At which share of Se replaced by S does the density of CdSe (zinc blende) reach 4.819 g/cm³, within 0.030 g/cm³? Calculations with r2SCAN in the unnamed code answer this. The calculations are limited to 0, 33.3, 66.7, 83.3 and 100 %.

The first run, at 100 %, gives 4.725 g/cm³. Since the first run was already at an end of the range and came out too low, all remaining settings lie on one side. 66.7 % is next and gives 5.019 g/cm³. A linear estimate from the last two runs puts the target at about 89 %, so we run the closest setting, 83.3 %, and get 4.876 g/cm³. The search ends without a match. The target, 4.819 g/cm³, lies between the results for the neighbouring settings 83.3 % and 100 %, yet both miss it by more than the tolerance. 83.3 % comes closest, at 4.876 g/cm³. Linear interpolation puts the target near 90 %.